The question for ScInN2 (R-3m) is this: at which biaxial strain in the (0001) plane does its volume per atom come to 11.92 Å³, within 0.04 Å³? Calculations with PBE in VASP 6.6.1 will tell us. Here the choice is limited: a run can be performed at -2, -1, 0, +1 and +2 %, and at no other setting.

Our first run is made at +1 % and returns 12.47 Å³. So far the result is too high. Physics tells us that stretching a crystal usually gives it more volume, and following that hint we move to 0 %, where the value comes out at 12.28 Å³.

The straight line through the two most recent runs crosses the target at about -1.9 %. Taking the closest available setting, -2 %, we find 11.92 Å³. The result therefore lies close enough to the target of 11.92 Å³, and we stop after three runs.